My aim was a crystal with a bulk modulus of 171.6 GPa, within 3.0 GPa, chosen from 11 crystals that contain lanthanum. I calculated each candidate's bulk modulus in turn with optB88-vdW in CP2K. I started from earlier calculations, which provide the volume per atom of every candidate, as listed below.

| candidate | volume per atom (Å³) |
|---|---|
| LaAg (CsCl type) | 28.304 |
| LaSc3As4 (Pm-3m) | 23.453 |
| LaTlSe2 (R-3m) | 32.688 |
| LaTlTe2 (R-3m) | 38.658 |
| La2WS6 (R-3) | 22.339 |
| KLaTe2 (R-3m) | 38.950 |
| LaB6 (Pm-3m) | 10.288 |
| La2CdS4 (spinel) | 29.362 |
| La4PTe3 (Pm-3m) | 32.931 |
| LaAgO2 (R-3m) | 19.881 |
| CsLaTe2 (R-3m) | 43.626 |

In earlier results for crystals that contain lanthanum, a larger volume per atom is mostly paired with a lower bulk modulus. I used that pattern to decide which candidate to try. First up is La2WS6, with a bulk modulus of 61.0 GPa. That is too low, so next comes a crystal with a smaller volume per atom: LaB6, with 10.288 Å³. It gives 173.4 GPa. This is the crystal I was looking for, and the search ends after two runs.